I look among 12 crystals that contain nitrogen for one with a maximum zone-centre phonon frequency without LO shift of 650.00 cm⁻¹, to within 30.00 cm⁻¹. Each candidate is calculated in turn with PBEsol in the unnamed plane-wave code. From earlier calculations I already have the volume per atom of each candidate:

| candidate | volume per atom (Å³) |
|---|---|
| InB2N3 (Cmc2_1) | 8.28 |
| Zr2NbCN2 (P-3m1) | 11.63 |
| InB2N3 (P3m1) | 8.65 |
| Nb2V2CN3 (P3m1) | 9.69 |
| Al3Si5N9O (Pbcm) | 10.24 |
| ZrTiW2N2 (Amm2) | 12.93 |
| YGaN2 (P4/mmm) | 12.44 |
| TaCr3CN3 (P3m1) | 8.71 |
| ZrMoN (P3m1) | 13.79 |
| AlGaIn2AsN3 (Cm) | 15.36 |
| Ti2CrN3 (Immm) | 9.00 |
| NbMoN (P3m1) | 12.75 |

I go by a trend from earlier results for crystals that contain nitrogen: the ones with a larger volume per atom mostly have a lower maximum zone-centre phonon frequency without LO shift. First candidate: TaCr3CN3. Its maximum zone-centre phonon frequency without LO shift comes out as 750.48 cm⁻¹. That is above the target. I move to a larger volume per atom and take Nb2V2CN3 (9.69 Å³), which gives 679.11 cm⁻¹. This crystal meets the target of 650.00 cm⁻¹, and the search is over.